# Identifying a crystal with the target density of states near the Fermi level among crystals that contain niobium

We search 13 crystals that contain niobium for a density of states near the Fermi level of 0.898 states/eV per atom, within 0.040 states/eV per atom, with one PBEsol calculation in GPAW per candidate. Values of mean nearest-neighbour distance for all candidates, taken from earlier calculations, are as follows.

| candidate | structure | mean nearest-neighbour distance (Å) |
|---|---|---|
| Nb2Mo3 | C2/m | 2.70 |
| ZrNb7 | P2/m | 2.80 |
| LaNbO3 | cubic perovskite | 2.17 |
| TaNb3Bi2As2 | Cm | 2.65 |
| Nb3Co3Si2Ge | P-6 | 2.43 |
| Nb3Mo | Fm-3m | 2.79 |
| ZrNb3N4 | I4/mmm | 2.20 |
| NbMoB4 | P6/mmm | 1.98 |
| Nb2GaRh | Pmmm | 2.69 |
| Nb3V2CN4 | Immm | 2.11 |
| NbSi3C4 | P-4m2 | 1.92 |
| YNb | Cm | 2.87 |
| ZrHfNb2N4 | P3m1 | 2.20 |

Previous results for crystals that contain niobium link a larger mean nearest-neighbour distance mostly to a higher density of states near the Fermi level, and the choice is based on this.

Nb2Mo3 comes first and gives 0.572 states/eV per atom. This is too low, so a crystal with a larger mean nearest-neighbour distance follows: YNb (2.87 Å), which gives 1.323 states/eV per atom. Linearly, the last two results point to a mean nearest-neighbour distance of about 2.77 Å. Among the remaining candidates, Nb3Mo (2.79 Å) is closest. It gives 1.035 states/eV per atom. Based on the results so far and the search rule, the wanted crystal should have a mean nearest-neighbour distance between 2.70 Å and 2.79 Å, but none of the untried candidates falls in this range. The closest result was that of Nb3Mo, 1.035 states/eV per atom.